## Search over share of Si replaced by Ge for a chosen density in Si (P6_3/mmc)

Runs with PBE in the unnamed plane-wave code are used to locate the share of Si replaced by Ge at which the density of Si (P6_3/mmc) equals 3.9 g/cm³, within 0.1 g/cm³. The calculations can be done at 0, 25, 50, 75 and 100 % and at no other settings.

The first calculation, at 75 %, yields 4.5 g/cm³.

Above target. To find the direction, a second run at 25 %: 3.1 g/cm³.

A straight line through the last two runs reaches the target at about 54 %. Nearest available setting 50 %: 3.8 g/cm³.

That meets the target 3.9 g/cm³ within tolerance. Search stopped after three runs.

The table gives every run in order of execution.

```
share replaced (%)  density (g/cm³)
75                              4.5
25                              3.1
50                              3.8
```